At which biaxial strain in the (100) plane does the density of states near the Fermi level of La2InNi2 (P4/mbm) come to 0.73 states/eV per atom, within 0.01 states/eV per atom? We answer this with PBEsol runs in FLEUR MaX-R8.1. Before these calculations, another method, r2SCAN, relaxes the crystal structures. We can run the calculations only at 0, +1.2, +2.4 and +3.6 %.

We start at +2.4 % and get 0.76 states/eV per atom.

Too high so far, and the direction is unclear from a single run. We add a run at +1.2 %: 0.73 states/eV per atom.

That is within the tolerance. The search takes two runs in total.